The question addressed here is which of 13 crystals that contain tellurium has a density of 5.36 g/cm³, within 0.09 g/cm³. The density is calculated for one candidate at a time with Stillinger-Weber in LAMMPS.

For all candidates, the mean atomic mass is available beforehand and appears in the table that follows.

\begin{tabular}{lrr}
\hline
candidate & structure & mean atomic mass (u) \\
\hline
Cd4TeSeS2 & R3m & 90.04 \\
Zn3CdTe4 & P3m1 & 102.37 \\
Zn2Cd4Te4SeS & C2 & 100.15 \\
Cd6Te2SeS3 & Cm & 92.07 \\
Cd5Te3Se2 & Cm & 110.28 \\
CdHg6Te4Se3 & R3m & 147.38 \\
ZnCd3Te2Se2 & Pm & 101.97 \\
CdHg4Te5 & R3m & 155.28 \\
ZnCdTe2 & P-4m2 & 108.25 \\
ZnCd3Te2SeS & Pmm2 & 96.11 \\
Cd4Hg4Te3Se4S & R3m & 123.92 \\
ZnCd2Te2S & P3m1 & 96.24 \\
ZnCdTeSe & Pm & 96.09 \\
\hline
\end{tabular}

Among crystals that contain tellurium, previous calculations indicate that a higher mean atomic mass generally accompanies a higher density. The search is directed accordingly.

The first calculation concerns Zn3CdTe4 and yields a density of 5.73 g/cm³.

Since the value exceeds the target, the search turns to a crystal with a lower mean atomic mass, namely ZnCdTeSe (96.09 u). The result is 5.70 g/cm³.

As the result is too high, Cd4TeSeS2 is chosen next, its mean atomic mass of 90.04 u being lower. It produces 5.41 g/cm³.

With this value the search is complete, as this crystal meets the requirement.